# Finding a crystal with a target minimum direct gap among crystals of two elements

Among 8 crystals of two elements, we look for one whose minimum direct gap comes to 5.48 eV, with a tolerance of 0.10 eV. We compute the minimum direct gap candidate by candidate, using HSE06@PBE in GPAW. Before these calculations, we relax the crystal structures with r2SCAN+D3(BJ).

For every candidate, the mean atomic mass is already known. The table shows these values.

| candidate | structure | mean atomic mass (u) |
|---|---|---|
| P2O3 | Fd-3m | 21.99 |
| GeSe2 | Ibam | 76.86 |
| BaI2 | Pnma | 130.38 |
| Sb2O3 | Fd-3m | 58.30 |
| Bi2O3 | Fd-3m | 93.19 |
| SbF5 | P6_3/mmc | 36.12 |
| As2O3 | Fd-3m | 39.57 |
| SF6 | Im-3m | 20.86 |

Earlier results show a trend for crystals of two elements. When their mean atomic mass is higher, their minimum direct gap is mostly smaller, so I let this guide the choice.

1. Our first calculation treats SF6 and gives a minimum direct gap of 9.00 eV.
2. Since the last value is too high, the next candidate is GeSe2, with a higher mean atomic mass of 76.86 u. We obtain 1.94 eV.
3. We fit a straight line to the last two results and obtain a mean atomic mass of about 48.78 u for the target. The closest remaining candidate, As2O3 with 39.57 u, gives 5.48 eV.

The result falls within the tolerance, so this is the crystal the search is after.